Selecting one of the crystals that contain sulfur by its band gap

Goal: a band gap of 3.23 eV, within 0.07 eV. Candidates: 12 crystals that contain sulfur. Method: HSE06@PBE in GPAW 26.7.0, one candidate per run. These calculations start from structures relaxed with PBE.

The mean atomic mass is already known for each candidate. The table lists it.

| candidate | structure | mean atomic mass (u) |
|---|---|---|
| CaZrS3 | R32 | 45.5 |
| Ba3WS6 | Fm-3m | 78.8 |
| Li2HfWS6 | R3 | 56.9 |
| Ba2S3 | I4_1md | 74.2 |
| GaAuS3 | C2/c | 72.6 |
| GeSnTeS | R3m | 87.8 |
| In4TeS3 | Pm | 85.4 |
| In2TlSbS4 | I-42m | 85.5 |
| WS3 | P4/ncc | 70.0 |
| K2S | antifluorite | 36.8 |
| Mg2TeS | P-4m2 | 52.1 |
| Cd2SO4 | P2/c | 45.8 |

Among crystals that contain sulfur, earlier results link mean atomic mass and band gap: those with a higher mean atomic mass mostly have a smaller band gap. This helps us pick.

1. We start with Li2HfWS6. The result is 1.45 eV.
2. The result is below the target. Next: a crystal with a lower mean atomic mass, namely K2S (36.8 u). Result: 3.22 eV.

This is the crystal we wanted. It took two runs.